### Searching among crystals that contain zinc for a given minimum direct gap

This search looked for a crystal among 11 crystals that contain zinc with a minimum direct gap of 4.012 eV, within 0.100 eV. The minimum direct gap was computed one candidate at a time, with GLLB-SC in GPAW. The crystal structures used here had been relaxed beforehand with PBEsol.

The mean atomic mass of each candidate was already known and is listed in the following table.

\begin{tabular}{lrr}
\hline
candidate & structure & mean atomic mass (u) \\
\hline
MgZn3S4 & P3m1 & 43.6 \\
Zn3CdO4 & P-43m & 46.6 \\
Zn4SeS3 & P3m1 & 54.6 \\
Zn2PI & R3m & 72.2 \\
Zn2CdS3 & P3m1 & 56.6 \\
HfZn2GeO6 & R3 & 47.8 \\
Zn5CdSe6 & P3m1 & 76.1 \\
ZnCd2HgTe4 & P-4m2 & 125.1 \\
MgZnO2 & P4/mmm & 30.4 \\
CaZnF4 & Cmmm & 30.2 \\
Zn2Pb2SeS3 & P3m1 & 90.0 \\
\hline
\end{tabular}

The choice was guided by earlier results for crystals that contain zinc, in which a higher mean atomic mass was mostly found together with a smaller minimum direct gap. I started with Zn2PI, which gave 1.810 eV. Because the result was too low, the search turned to a lower mean atomic mass. Zn3CdO4, with a mean atomic mass of 46.6 u, gave 1.667 eV. Contrary to the rule of thumb, the result for Zn3CdO4 was further from the target. So the mean atomic mass was not all that counted, and I carried on with the search. Since the result was below the target, I moved to a lower mean atomic mass and took CaZnF4 (30.2 u). This gave 9.068 eV. A linear estimate from the last two results placed the target at a mean atomic mass of about 41.4 u. The nearest candidate left was MgZn3S4 (43.6 u), which gave 4.026 eV. This crystal was therefore the one sought, found after four runs.